To find the strain along [110] under uniaxial stress that brings the mean nearest-neighbour distance of ScAlN2 (P4/mmm) to 2.123 Å, within a tolerance of 0.002 Å, a sequence of PBEsol calculations was run with Quantum ESPRESSO. Only the settings -1.5, -1, -0.5 and 0 % are accessible to the calculations, which restricts the comparison to these points.

Starting at 0 %, one obtains 2.145 Å. The result so far was too high, and since stretching a crystal usually moves its atoms apart, the next run used −0.5 %, which gave 2.135 Å. The last two results, joined by a straight line, point to a setting of about −1.10 %. The nearest one, −1 %, gives 2.124 Å. Since this meets the target of 2.123 Å within the tolerance, the search ended here, having required three runs in all.